Among 9 crystals that contain aluminium, I looked for one with a band gap of 0.91 eV, give or take 0.20 eV. Each candidate was calculated separately with PW91 in GPAW 26.7.0. The crystal structures were relaxed beforehand with a different method, PBE.

For each candidate, the mean atomic mass is already available:

```json
[
  {"candidate": "YScAl2O6 (P-3m1)", "mean atomic mass (u)": 28},
  {"candidate": "TiAlBi2O6 (P4/mmm)", "mean atomic mass (u)": 59},
  {"candidate": "AlAgSe2 (I-42d)", "mean atomic mass (u)": 73},
  {"candidate": "AlGa2InP4 (Cm)", "mean atomic mass (u)": 51},
  {"candidate": "AlGa2InSb4 (Cm)", "mean atomic mass (u)": 96},
  {"candidate": "CaLiAlF6 (P-31c)", "mean atomic mass (u)": 21},
  {"candidate": "InAlSb2 (R3m)", "mean atomic mass (u)": 96},
  {"candidate": "Al2In2CdHgO8 (Pm)", "mean atomic mass (u)": 52},
  {"candidate": "LuYAl2O6 (P-3m1)", "mean atomic mass (u)": 41}
]
```

For crystals that contain aluminium, earlier results suggest that those with a higher mean atomic mass mostly have a smaller band gap. That helps narrow down which candidate to try.

1. The first calculation is for CaLiAlF6. It gives 7.71 eV.
2. That's too high, so next is a crystal with a higher mean atomic mass: AlGa2InSb4, at 96 u. It gives 0.00 eV.
3. Since the result is below the target, I picked a crystal with a lower mean atomic mass, AlAgSe2 with 73 u, and got 1.07 eV.

This crystal fits 0.91 eV, which means the search is over after three runs.